## Pressure needed for a chosen lattice parameter a in YFeNi4Se8 (F-43m)

This search finds the pressure for which the lattice parameter a of YFeNi4Se8 (F-43m) equals 10.24 Å within 0.01 Å. Calculations: PBE, GPAW. The available settings are 0, 1.5, 3, 4.5 and 6 GPa. No other settings can be run.

We start at 0 GPa. The result is 10.51 Å. The current value is too high, and pressure usually shortens the lattice parameters. We therefore try 3 GPa and get 10.37 Å. The linear estimate is about 5.8 GPa. We use 6 GPa, the nearest setting, and obtain 10.25 Å. That matches 10.24 Å within the tolerance, and the search is done.